Calculations with UPET at the PET-OMat-S level were carried out candidate by candidate to find which of 11 crystals of space group Cm has a longitudinal speed of sound of 5.54 km/s within 0.10 km/s.

Earlier calculations provide the mean nearest-neighbour distance for every candidate, as summarized below.

```
candidate,mean nearest-neighbour distance (Å)
TaNbAsP,2.566
CdCu2PbTeS3,2.422
Sc3AlIn2N6,2.188
Al6Ni3PtRu2,2.534
Ga3In3As4P2,2.492
Zr7HfS4,2.655
ScAl2Ga2InN6,1.961
Fe3CoPt3,2.599
Al2AsP,2.409
Ta2W3MoC6,2.213
ZnCd2HgSe4,2.590
```

In earlier results for crystals of space group Cm, crystals with a larger mean nearest-neighbour distance mostly had a lower longitudinal speed of sound, which guides the selection here.

We began with ZnCd2HgSe4, whose longitudinal speed of sound comes out as 3.42 km/s. Being too low, this led us to a candidate with a smaller mean nearest-neighbour distance, namely Sc3AlIn2N6 (2.188 Å), for which the calculation gives 7.61 km/s. On a linear estimate from the two most recent results, the target corresponds to a mean nearest-neighbour distance near 2.387 Å. The closest remaining candidate is Al2AsP, at 2.409 Å. Its result is 6.61 km/s. With the result above the target, we turned to Al6Ni3PtRu2, whose mean nearest-neighbour distance of 2.534 Å is larger, and found 5.91 km/s. The value lies above the target, and the next candidate, TaNbAsP, has a larger mean nearest-neighbour distance of 2.566 Å. It yields 5.80 km/s. The search therefore concludes without finding a suitable crystal. According to the guiding rule and the values obtained so far, the mean nearest-neighbour distance of the wanted crystal should lie between 2.566 Å and 2.590 Å, but every untried candidate lies outside this window. The nearest value, 5.80 km/s, was found for TaNbAsP.